This search finds the biaxial strain in the (0001) plane that gives ZnS (P6_3mc) a band gap of 2.705 eV, within 0.020 eV. Each run is an r2SCAN calculation in VASP 6.6.1. Calculations are available only at -1.6, -0.8, 0, +0.8 and +1.6 %.

The first run, at 0 %, gives 2.738 eV. One run cannot show the direction for a value above the target. A run at -0.8 % is added and gives 2.756 eV. By a linear estimate the target lies at about +1.47 %. The run at +1.6 %, the nearest setting, gives 2.563 eV. Since the target falls between the values at 0 % and +1.6 %, the run at +0.8 %, between them, comes next and gives 2.659 eV. The search ends without a match. The neighbouring settings 0 % and +0.8 % give results on either side of 2.705 eV, both outside the tolerance. 0 % comes closest, with 2.738 eV. Linear interpolation puts the target at about +0.33 %.